Finding a crystal with a chosen electron affinity among films with (11-20) faces that contain tellurium

Among 10 films with (11-20) faces that contain tellurium, the aim is to find one whose electron affinity is 3.12 eV, within 0.04 eV. Each candidate is calculated in turn with LDA using GPAW. The candidates and their band gap, as found in earlier calculations, are as follows.

```
candidate        crystal structure   film  band gap (eV)
CdHgTeSe(11-20)               P3m1  6.6 Å            1.3
Cd3Te2Se(11-20)               P3m1  6.7 Å            1.4
Zn2TeSe(11-20)                P3m1  6.1 Å            2.1
SnPbTe2(11-20)                R-3m  8.9 Å            0.5
Cd2TeSe(11-20)                P3m1  8.8 Å            1.5
ZnTe(11-20)               wurtzite  4.2 Å            2.7
Zn2CdTe3(11-20)               P3m1  8.7 Å            1.6
Pb3TeSeS(11-20)               P3m1  8.6 Å            0.9
Hg3TeS2(11-20)                P3m1  6.4 Å            0.8
MnCdTe2(11-20)               P-3m1  4.1 Å            0.2
```

The choice is guided by a trend seen in earlier results for films with (11-20) faces that contain tellurium: those with a larger band gap mostly show a smaller electron affinity.

First, Cd3Te2Se(11-20) is calculated. Its electron affinity is 4.11 eV. To bring the value down, a crystal with a larger band gap is chosen: ZnTe(11-20), at 2.7 eV. It gives 3.11 eV. This is the crystal the search was looking for, found after two runs.